Which of 8 crystals that contain lutetium has a formation energy of -3.08 eV/atom, within 0.09 eV/atom? The formation energy is calculated with r2SCAN in the unnamed plane-wave code, one candidate at a time.

We begin from earlier calculations, which give the following volume per atom for the candidates.

| candidate | structure | volume per atom (Å³) |
|---|---|---|
| Ba3Lu2O6 | I4/mmm | 18.0 |
| Lu2NiSiS6 | P4/mmm | 18.2 |
| Lu4O | Pm-3m | 22.0 |
| LuY3O6 | Cm | 13.3 |
| LuTa2InO8 | P2 | 12.3 |
| Lu2YN3 | Immm | 13.7 |
| LuY3Ni4Sb4 | P-43m | 20.9 |
| LuGaIn2O6 | P-6m2 | 12.8 |

In crystals that contain lutetium, as earlier results show, the formation energy is mostly higher where the volume per atom is larger. This points to which candidate to take.

The first candidate is Lu2NiSiS6, with a formation energy of -0.83 eV/atom. To bring the value down, we pick a crystal whose volume per atom is smaller: LuTa2InO8, at 12.3 Å³. The result is -3.07 eV/atom. No further crystals need to be checked, since this one is within the tolerance of the target.